# Screening crystals that contain mercury by elastic constant C12

The search covers 13 crystals that contain mercury and seeks an elastic constant C12 of 40.7 GPa, within 0.7 GPa, using Stillinger-Weber in LAMMPS 22 Jul 2025 for one candidate after another.

For each candidate, the volume per atom is already known from earlier calculations:

<table>
<tr><th>candidate</th><th>structure</th><th>volume per atom (Å³)</th></tr>
<tr><td>Cd3HgSe3S</td><td>R3m</td><td>27.0</td></tr>
<tr><td>ZnHg2SeS2</td><td>I-4m2</td><td>24.1</td></tr>
<tr><td>ZnHg3Se2S2</td><td>P3m1</td><td>25.1</td></tr>
<tr><td>Cd4HgTe3Se2</td><td>R3m</td><td>31.4</td></tr>
<tr><td>Hg8Se3S5</td><td>P3m1</td><td>26.2</td></tr>
<tr><td>Hg4TeSeS2</td><td>P3m1</td><td>27.7</td></tr>
<tr><td>Zn2CdHg3Te6</td><td>P3m1</td><td>31.8</td></tr>
<tr><td>Hg3Se2S</td><td>I-4m2</td><td>27.1</td></tr>
<tr><td>Cd3HgTe3Se</td><td>R3m</td><td>32.3</td></tr>
<tr><td>Zn3Hg3Te4Se2</td><td>P3m1</td><td>28.7</td></tr>
<tr><td>Zn4HgTe5</td><td>I-4</td><td>29.4</td></tr>
<tr><td>Hg5Te4S</td><td>R3m</td><td>31.7</td></tr>
<tr><td>Zn2Cd3HgS6</td><td>P3m1</td><td>23.0</td></tr>
</table>

In earlier results for crystals that contain mercury, the elastic constant C12 is mostly lower when the volume per atom is larger. The candidates are chosen with this in mind.

A calculation for Cd3HgTe3Se, the first candidate, gives an elastic constant C12 of 31.5 GPa. Too low. A candidate with a smaller volume per atom follows, namely Hg4TeSeS2 at 27.7 Å³, and yields 43.2 GPa. The last two results, joined by a straight line, point to a volume per atom of about 28.7 Å³. Zn3Hg3Te4Se2 (28.7 Å³) lies nearest and gives 37.1 GPa. After three runs, the search stops with no crystal found. The results and the guiding rule give the wanted crystal a volume per atom between 27.7 Å³ and 28.7 Å³, yet none of the untried candidates lies there. Hg4TeSeS2 comes closest, with 43.2 GPa.